Which of 10 crystals that contain silicon has a density of 5.51 g/cm³, to within 0.30 g/cm³? Each candidate is calculated in turn with PBE in VASP. For each candidate, the mean atomic mass is known in advance:

```
candidate	structure	mean atomic mass (u)
NiPtSi	P3m1	94
VMoSi4	Cmmm	43
MgSiP2	R-3m	29
VPdSi	P-62m	62
Ir4Si3Ge	Pm	116
Pt2SiGe	P2_1	123
Ni3IrSi2Ge2	I4mm	71
LaAu2Si2	I4/mmm	118
Co2NiRuSi8	C2/m	42
HfTa2Si9C12	P31m	39
```

The choice is guided by earlier results for crystals that contain silicon: in these, the density is mostly higher where the mean atomic mass is higher. The first candidate is Ir4Si3Ge, with a density of 12.94 g/cm³. The value is above the target. The next candidate has a lower mean atomic mass: HfTa2Si9C12, at 39 u, which gives 5.60 g/cm³. This crystal is therefore the one that was looked for, and no further candidates need checking.